We look for the pressure at which GaAlAs2 (P-4m2) has a c-axis lattice thermal conductivity at 300 K of 34.61 W/(m K), within 0.10 W/(m K), using PBEsol calculations in GPAW. Calculations are available only at the following settings: 0, 1, 2 and 3 GPa.

At 2 GPa, the result is 34.23 W/(m K). Since the result is too low and one run cannot tell the direction, a second run follows at 1 GPa. It gives 33.42 W/(m K). The result moved the wrong way, so the next run is at 3 GPa, on the other side. It yields 34.65 W/(m K). The result is close enough to the target of 34.61 W/(m K), and the search stops here. Exactly 34.61 W/(m K) would follow at about 2.90 GPa, interpolated between the runs.